At which strain along [1-100] under uniaxial stress does the minimum direct gap of GaAlN2 (P3m1) reach 2.856 eV, within 0.005 eV? Calculations with PW91 in Quantum ESPRESSO answer this. Before these calculations, each structure was relaxed with PBEsol. Calculations are available only at 0, +0.5, +1 and +1.5 %.

The first run, at 0 %, gives 2.921 eV.

With the first run at an extreme setting giving too high a value, the search can continue on one side only. It continues with +0.5 %, which gives 2.890 eV.

A linear estimate from the last two runs puts the target near +1.05 %. The closest setting available is +1 %, which gives 2.858 eV.

The result is within the tolerance, so the search stops here, after three runs.